## Finding the right strain along [001] under uniaxial stress for a chosen density in CrReO4 (Immm)

At which strain along [001] under uniaxial stress does the density of CrReO4 (Immm) reach 7.63 g/cm³, within 0.01 g/cm³? Calculations with MACE-MPA-0 in MACE can answer this. Runs were possible at a fixed set of settings only. These were 0, +0.75, +1.5 and +2.25 %.

The search begins at 0 %, with a result of 7.73 g/cm³. The current value is too high. Here the physics helps, since stretching a crystal usually lowers its density. The next setting is therefore +0.75 %. It gives 7.70 g/cm³. A linear estimate from the last two results points to about +2.50 %. We run the closest setting, +2.25 %, and get 7.62 g/cm³. The target is reached, and the search ends after three runs.

The table below lists every run described above, in the order they were made.

```
strain (%)	density (g/cm³)
0	7.73
0.75	7.70
2.25	7.62
```